Goal: a density of states near the Fermi level of 0.7 states/eV per atom, within 0.1 states/eV per atom, among 10 films that contain zirconium. Candidates are calculated singly with PBEsol in VASP 6.6.1.

Earlier calculations give the mean nearest-neighbour distance of each candidate:

```
candidate         crystal structure                     film  mean nearest-neighbour distance (Å)
MgZrInRu(110)                  P4mm                    6.9 Å                                2.753
Zr3Nb2(0001)                      –  13 Å, Nb at the surface                                2.973
ZrNb2CN2(001)                I4/mmm                    6.7 Å                                2.157
ZrMoN2(11-20)                 P-6m2                    4.4 Å                                2.084
ZrAg(001)                    P4/nmm                   19.6 Å                                2.867
ZrAlC2(110)                  P4/mmm                    4.6 Å                                2.153
Mg2Zr5Hf3(11-20)                  –   8 Å, Mg at the surface                                3.029
Zr2SnC(11-20)              P6_3/mmc                    8.4 Å                                2.410
ZrHfN2(001)                I4_1/amd                    6.8 Å                                2.195
ZrNbC2(11-20)                  R-3m                    9.6 Å                                2.168
```

Earlier results for films that contain zirconium show that those with a larger mean nearest-neighbour distance mostly have a higher density of states near the Fermi level. This guides the choice of the next candidate. Starting with Mg2Zr5Hf3(11-20), the density of states near the Fermi level comes out as 1.2 states/eV per atom. This is too high, so the next candidate has a smaller mean nearest-neighbour distance: Zr2SnC(11-20), at 2.410 Å. It gives 0.5 states/eV per atom. The value falls short of the target. A crystal with a larger mean nearest-neighbour distance is next, MgZrInRu(110) with 2.753 Å, and it gives 0.8 states/eV per atom. This is the crystal sought. It was found after three runs.